# Controlling the volume per atom of CdAu10Sn (C2) with the biaxial strain in the (001) plane

Using SevenNet 0.13.0 with SevenNet-l3i5, we search for the biaxial strain in the (001) plane at which the volume per atom of CdAu10Sn (C2) equals 18.76 Å³ to within 0.01 Å³. Keep in mind that runs are possible at -1.5, -0.75, 0, +0.75 and +1.5 % and at no other settings.

A first run at 0 % gives a value of 18.81 Å³. The result is too high. Physics helps with the next choice here: stretching a crystal usually gives it more volume. Following this, we move to −0.75 %, which gives 18.76 Å³. This is within the tolerance, so the search ends here.